This search addresses the strain along [1-100] under uniaxial stress at which WMoSe2S2 (P-6m2) attains a volume per atom of 18.663 Å³ (tolerance 0.020 Å³), using the unnamed plane-wave code at the PBE+D3(BJ) level. Calculations were restricted to -2, -1, 0, +1 and +2 %.

An initial run at -1 % yields 18.418 Å³.

Because stretching a crystal usually gives it more volume and the current value was too low, +1 % was chosen for the next run, giving 18.660 Å³. This result is within the tolerance, so the search was concluded.